Progress report: pressure and the lattice parameter b of Al2Sn (Immm)

For Al2Sn (Immm), I want to know at which pressure the lattice parameter b equals 3.8776 Å to within 0.0040 Å. I run VASP with PBE at a series of settings to find out. I have set up calculations at 0, 1, 2, 3 and 4 GPa only. Settings between these values are not possible.

At 0 GPa I get 3.9622 Å. The value so far was too high. Since pressure usually shortens the lattice parameters, I moved to 2 GPa, on the side this points to, and obtained 3.9189 Å. Drawing a straight line through the last two results, I estimate the target at roughly 3.9 GPa. I ran the closest available setting, 4 GPa, and got 3.8763 Å. That is close enough to the target of 3.8776 Å, and the search ends here.